Tuning the transverse strain of AlInP2 (P-4m2) by strain along [110] under uniaxial stress

Question: at which strain along [110] under uniaxial stress does the transverse strain of AlInP2 (P-4m2) come to -0.53 %, within 0.06 %? I answer it with PBEsol calculations in Quantum ESPRESSO. I can only run the calculation at -1.6, -0.8, +0.8 and +1.6 %.

I begin with -0.8 % and get 0.29 %.

Current result: too high. Because a crystal that is stretched in one direction usually shrinks across it, the next setting is +0.8 %. It gives -0.28 %.

The last two points, joined by a straight line, put the target near +1.50 %. Closest available: +1.6 %. It gives -0.55 %.

That meets the target of -0.53 %, and I end the search.